The task is to bring the mean nearest-neighbour distance of Ta2WMo2C5 (P3m1) to 2.222 Å, within 0.002 Å, by changing the biaxial strain in the (0001) plane. Each run is a PBEsol calculation in GPAW 26.7.0. Only a fixed set of settings can be used. These are 0, +1, +2 and +3 %.

We start at 0 %. The result is 2.192 Å.

So far the result is too low. Because stretching a crystal usually moves its atoms apart, the next setting is +1 %. It gives 2.202 Å.

We draw a straight line through the last two results. It meets the target near +3.0 %. We run at +3 %, the closest setting, and get 2.223 Å.

The result lies within the tolerance of the target value. We stop.

The runs are summed up in the table that follows. They appear in the order in which they were made.

| strain (%) | mean nearest-neighbour distance (Å) |
|---|---|
| 0 | 2.192 |
| 1 | 2.202 |
| 3 | 2.223 |